Matching a target minimum direct gap within crystals that contain oxygen

We search 13 crystals that contain oxygen for a minimum direct gap of 2.54 eV, within 0.06 eV, with one PBE calculation in Quantum ESPRESSO per candidate. Values of formation energy for all candidates, taken from earlier calculations, are as follows.

```
candidate          formation energy (eV/atom)
Li2NbSbO6 (R-3)                        −2.063
SrZrAl2O6 (Imm2)                       −3.015
Mg2HfTiO6 (Pmm2)                       −2.797
NbAlO4 (C2/m)                          −2.819
ZrTiPb2O6 (Fm-3m)                      −2.337
CsKPbH6O6 (R3)                         −1.147
ScAlCu2O4 (P-3m1)                      −2.140
Y3NbO7 (Cmcm)                          −3.312
La2YScO6 (Pm)                          −3.413
Mg2Zn5O7 (R3m)                         −1.753
SrO (rock salt)                        −2.714
Ba3Zr2O7 (I4/mmm)                      −3.175
Y6MoO12 (R-3)                          −3.270
```

The choice uses the trend found earlier for crystals that contain oxygen: a higher formation energy mostly comes with a smaller minimum direct gap. The first candidate, Y3NbO7, gives 3.00 eV. A higher formation energy should lower the result, so Mg2HfTiO6 (−2.797 eV/atom) is calculated next, giving 3.12 eV. The result for Mg2HfTiO6 moved away from the target, against the rule of thumb, so the formation energy is not all that counts. The search continues. Since the result is too high, we turn to a higher formation energy and take ZrTiPb2O6 (−2.337 eV/atom). It gives 2.53 eV. This result is within tolerance of the target, so this is the crystal sought.